**The bulk modulus across crystals that contain magnesium and the choice of a candidate**

The aim of this numerical experiment is to find, among 14 crystals that contain magnesium, one whose bulk modulus is 42 GPa within 5 GPa. The bulk modulus is calculated with PBEsol in VASP 6.6.1, one candidate at a time.

The table below gives, for each candidate, the volume per atom obtained in earlier calculations.

```
candidate    structure  volume per atom (Å³)
MgZn2Te3         I-4m2                 29.70
Mg4SiGe         P4/mmm                 21.25
Mg4TiSiO8         P3m1                 10.88
Mg2SiGeP4          I-4                 21.30
Mg2ZnHgTe3S       Pmm2                 29.31
MgTlBi          P4/nmm                 29.54
Mg2ZnCdSO3          Pm                 14.83
Mg3Zn2CdSe6       P31m                 25.19
MgZnSi2S6           P1                 21.31
MgIn4CdO8        F-43m                 13.41
Ca3MgS4          Pm-3m                 21.31
MgHfZnSnO6          R3                 11.32
LiMg            P4/mmm                 19.89
MgSc4ZnO8        F-43m                 11.84
```

Among crystals that contain magnesium, a larger volume per atom has in earlier results mostly gone together with a lower bulk modulus. The search uses this to decide which candidate to try.

The first candidate is MgTlBi, for which the bulk modulus comes out as 32 GPa. To raise the value toward the target, a crystal with a smaller volume per atom is chosen next: Mg2ZnHgTe3S, at 29.31 Å³, which gives 43 GPa. Since the value falls inside the tolerance, the search ends here with this crystal as the one sought.